## The strain along [0001] under uniaxial stress at which Al3SbAs2 (P3m1) reaches the wanted band gap

The aim was a band gap of 0.61 eV for Al3SbAs2 (P3m1), within 0.01 eV, by adjusting the strain along [0001] under uniaxial stress. All runs were PBEsol calculations in VASP. The calculations can only be run at -1.5, -0.75, 0, +0.75 and +1.5 %.

I started at -1.5 %, which gave 0.71 eV. The first run used a setting at one end of the range, and its result was too high. That leaves only the settings on one side, so I tried -0.75 % next, which gave 0.68 eV. Fitting a straight line to the last two runs points to about +1.00 %. The run at +0.75 %, as close to that as the settings allow, gave 0.61 eV. So +0.75 % does the job, giving 0.61 eV against the target of 0.61 eV, and it took three runs.